The target is a density of 8.596 g/cm³ for InN (rock salt), within 0.009 g/cm³. The setting to vary is the biaxial strain in the (001) plane. Each run uses MS2 in VASP 6.6.1. We can run the calculation at -2.25, -1.5, -0.75 and 0 % only.

The first run is at 0 %. It gives 8.561 g/cm³. The current value is too low. Physics tells us that stretching a crystal usually lowers its density. This points to −0.75 %, which gives 8.599 g/cm³. This is within the tolerance of the target value. We stop here after two runs. Between the runs, the value would be exactly 8.596 g/cm³ at about −0.691 %.